AlIr (CsCl type): strain along [111] under uniaxial stress needed for a chosen maximum zone-centre phonon frequency without LO shift

The question is at which strain along [111] under uniaxial stress the maximum zone-centre phonon frequency without LO shift of AlIr (CsCl type) comes to 294.6 cm⁻¹, within 3.0 cm⁻¹. It is settled by LDA calculations run in VASP. Possible settings: -3, -2, -1 and 0 % only.

Starting at −1 %: 313.6 cm⁻¹. That is too high, and one run does not show which way to go, so a second run is made at −2 %. It gives 332.0 cm⁻¹. Drawing a straight line through the last two results puts the target near 0.0 %. Next run at 0 %, the nearest available, gives 295.8 cm⁻¹. Target reached within the tolerance after three runs, so no further runs are needed.

The runs, in the sequence they were carried out:

| strain (%) | max. phonon at Γ, no LO shift (cm⁻¹) |
|---|---|
| −1 | 313.6 |
| −2 | 332.0 |
| 0 | 295.8 |